The biaxial strain in the (001) plane at which MoGe2 (I4/mmm) has a minimum optical phonon frequency of 190.5 cm⁻¹ (tolerance 0.7 cm⁻¹) is determined from a series of PBEsol calculations with VASP. Calculations are available only at -1, -0.5, 0, +0.5 and +1 %.

At -0.5 %, the calculation yields 195.8 cm⁻¹. The value exceeds the target. One run does not show which way to go, so the next is at 0 %, giving 192.5 cm⁻¹. A straight line through the last two runs reaches the target at about +0.30 %. The nearest available setting is +0.5 %, which gives 189.1 cm⁻¹. Between the adjacent settings 0 % and +0.5 % the result passes the target 190.5 cm⁻¹, but neither value is within the tolerance. The nearest result belongs to +0.5 % and is 189.1 cm⁻¹. Interpolating linearly, the target would be reached at about +0.29 %.